**Finding the biaxial strain in the (001) plane at which HfO2 (Pca2_1) reaches a target density**

We look for the biaxial strain in the (001) plane at which HfO2 (Pca2_1) has a density of 10.419 g/cm³. A difference of 0.030 g/cm³ is allowed. The runs use PBE in Quantum ESPRESSO. Only a fixed set of settings can be used. These are -3.6, -2.4, -1.2 and 0 %.

We start at -2.4 %. The result is 10.576 g/cm³. With the value too high, and knowing that stretching a crystal usually lowers its density, we choose 0 %. This run gives 10.228 g/cm³.

Fit a straight line to the last two points. It predicts the target at about -1.3 %. So we try -1.2 %, which gives 10.403 g/cm³. The result lies within the tolerance of the target value. We stop.